Runs at different values of the strain along [100] under uniaxial stress were performed with LDA in CP2K 2026.2 in order to bring the volume per atom of Cd2TeSe (P-4m2) to 30.532 Å³, within 0.010 Å³. The set of settings for which runs are possible is limited to 0, +1, +2 and +3 %.

The search is started at +2 %, which yields 30.616 Å³.

The last value was found to be too high. This points to the side of +1 %, because stretching a crystal usually gives it more volume, and a value of 30.537 Å³ was obtained with that setting.

The result therefore agrees with the target of 30.532 Å³ within the tolerance, so no further runs were made. In total, two runs were required.